TeSe3 (P4/mmm): setting the mean nearest-neighbour distance by strain along [001] under uniaxial stress

We look for the strain along [001] under uniaxial stress that brings the mean nearest-neighbour distance of TeSe3 (P4/mmm) to 2.8561 Å (tolerance 0.0007 Å), calculating with PET-OMAD-S in UPET 0.3.1. Only the settings -0.8, 0, +0.8 and +1.6 % are available for runs.

The first run, at 0 %, gives 2.8604 Å. The result lies above the target. To find the direction, a second run at +1.6 % follows, giving 2.8511 Å.

A straight line through the two latest runs hits the target near +0.74 %, so the next run is at +0.8 %. It gives 2.8557 Å. That is close enough to the target of 2.8561 Å, and no further runs are needed.